# Selecting from point defects in crystals that contain selenium by change in volume per atom

The aim is to find which of 11 point defects in crystals that contain selenium has a change in volume per atom of -0.9 %, to within 0.1 %. The change in volume per atom is calculated for one candidate at a time with PBE+D3(BJ) in VASP 6.6.1. For reference, the table below lists the distance to the site's neighbours of every candidate from previous calculations.

\begin{tabular}{lrrr}
\hline
candidate & crystal structure & defect & mean distance to neighbours (Å) \\
\hline
W3MoSe7S & P3m1 & Ta-doped, cell of 36 atoms & 2.56 \\
NbSn3Se2S6 & P-3m1 & I-doped, cell of 36 atoms & 3.04 \\
HfTaW2Se8 & P-6m2 & 4.17\% P & 2.52 \\
Pt2Se3S & Pm & 12.5\% In & 2.67 \\
PtSe2 & CdI2 type & In-doped, +2.4\% biaxial strain in the (0001) plane, cell of 27 atoms & 2.71 \\
Mo4Se3S5 & P3m1 & Ta-doped, cell of 36 atoms & 2.44 \\
Mo4Se5S3 & P3m1 & N-doped, cell of 36 atoms & 2.00 \\
Sb2TeSeS & R3m & Si-doped, cell of 35 atoms & 2.20 \\
NbWTeSe3 & P3m1 & Sb-doped, cell of 24 atoms & 2.75 \\
Mo2SeS3 & Pmn2\_1 & 12.5\% Fe & 2.33 \\
ZrSnTeSe3 & P3m1 & Bi-doped, cell of 24 atoms & 2.86 \\
\hline
\end{tabular}

For point defects in crystals that contain selenium, previous results suggest that the change in volume per atom is mostly larger when the distance to the site's neighbours is larger, and the candidates are chosen with this in mind.

First, In-doped PtSe2 is calculated: 2.6 %.

The result exceeds the target, so a crystal with a smaller distance to the site's neighbours is needed. N-doped Mo4Se5S3, with 2.00 Å, gives -0.9 %.

That matches the target of -0.9 %, and the search stops after two runs.